The question is which of 9 crystals of space group R3m has a minimum direct gap of 1.78 eV, within 0.06 eV. I calculated the minimum direct gap for one candidate at a time, with LAK in VASP 6.6.1.

Earlier calculations give the mean nearest-neighbour distance of each candidate. Here they are:

```
candidate  mean nearest-neighbour distance (Å)
GaBP2                                     2.09
LiAlSe2                                   2.37
MgHgS2                                    2.49
YSc2In2N5                                 2.32
AlIn4As5                                  2.62
HfGe2Sn                                   2.70
In4As3P                                   2.65
Zn3AlInO6                                 1.97
GaAlP2                                    2.31
```

The choice was guided by earlier results for crystals of space group R3m. In those, a larger mean nearest-neighbour distance mostly came with a smaller minimum direct gap.

AlIn4As5 came first. Its minimum direct gap is 0.57 eV. That is too low. So the next candidate has a smaller mean nearest-neighbour distance: Zn3AlInO6, at 1.97 Å. It gives 1.97 eV. A straight line through the last two results puts the target at a mean nearest-neighbour distance of about 2.06 Å. GaBP2 comes nearest among those left, at 2.09 Å. It gives 1.74 eV. So this is the crystal that meets 1.78 eV.